We run GPAW 26.7.0 with PW91 on CsPbI3 (cubic perovskite) and change the pressure until the band gap lands on 0.81 eV, within 0.03 eV. We don't relax the structures in these runs. That step uses PBE, a different method, and happens first. The runs are limited to 0, 1, 2, 3 and 4 GPa, and nothing in between.

We start at 0 GPa and get 1.43 eV. Starting at an end of the range, we get a value that is too high. That leaves one direction to search in. 2 GPa comes next and gives 1.09 eV. A straight line through our last two results says about 3.6 GPa. We pick 4 GPa, the setting nearest to it, and get 0.80 eV. We are within the tolerance now, so we can stop. In total it takes three runs.